Which of 15 crystals of space group R3m has a minimum direct gap of 1.235 eV, within 0.100 eV? I calculate the minimum direct gap with PBEsol in VASP 6.6.1, one candidate at a time.

I list below the mean nearest-neighbour distance of each candidate, as known from earlier calculations.

| candidate | mean nearest-neighbour distance (Å) |
|---|---|
| SiC3 | 1.640 |
| MgCd4SeS4 | 2.515 |
| Pt4TeS7 | 2.394 |
| ScSbSe3 | 2.668 |
| NaSbSeO | 2.542 |
| GeSn3O8 | 1.832 |
| ScBN2 | 1.700 |
| CdPbTe2 | 2.884 |
| SrZr2PbO6 | 2.132 |
| CaZr2PbO6 | 2.095 |
| CsS3I | 2.605 |
| CdSnS2 | 2.579 |
| TiCdP2 | 2.370 |
| Cu2IBr | 2.467 |
| Zn8TeSe7 | 2.449 |

Among crystals of space group R3m, those with a larger mean nearest-neighbour distance have mostly shown a smaller minimum direct gap in earlier results. I relied on this when selecting candidates. My first calculation is for ScBN2 and gives 2.559 eV. Since the value is above the target, I choose SrZr2PbO6, whose mean nearest-neighbour distance is larger at 2.132 Å. Its result is 3.699 eV. Contrary to the rule of thumb, SrZr2PbO6 took the value further from the target. The mean nearest-neighbour distance clearly does not decide everything, and I go on. Since the value is above the target, I choose CdPbTe2, whose mean nearest-neighbour distance is larger at 2.884 Å. Its result is 1.324 eV. With this result, the search is complete. This is the crystal I was after.